The biaxial strain in the (001) plane at which GeC (zinc blende) reaches a chosen minimum direct gap

At which biaxial strain in the (001) plane does the minimum direct gap of GeC (zinc blende) reach 3.4 eV, within 0.1 eV? Calculations with r2SCAN in GPAW answer this. We are restricted to runs at -2, -1, 0, +1 and +2 %.

We start at 0 %. The result is 3.8 eV. Too high so far. To learn which way the value moves, we make a second run at +1 %, which gives 3.6 eV. A linear estimate based on the last two runs gives about +2.0 %. Running at the nearest setting, +2 %, yields 3.4 eV. This meets the target of 3.4 eV within the tolerance, and the search ends.

To close, the runs are gathered in one table, kept in the order in which they were made.

| strain (%) | minimum direct gap (eV) |
|---|---|
| 0 | 3.8 |
| 1 | 3.6 |
| 2 | 3.4 |